# Adjustment of biaxial strain in its plane toward a set electron affinity for GaTe (single layer)

At which biaxial strain in its plane does the electron affinity of GaTe (single layer) come to 4.248 eV, within 0.100 eV? This was answered with PBEsol calculations in GPAW. Runs were possible only at 0, +1.5, +3 and +6 %.

A first calculation at 0 % returned 3.820 eV. Since the opening run sat at the edge of the available settings and came out too low, only one direction was left to search. +3 % followed and returned 4.031 eV.

A linear estimate from the last two runs put the target near +6.1 %. The run at +6 %, the closest setting available, gave 4.530 eV. No available setting satisfied the tolerance. The two neighbouring runs, +3 % and +6 %, enclosed 4.248 eV between them. The nearer result belonged to +3 % (4.031 eV), and linear interpolation indicated about +4.3 %.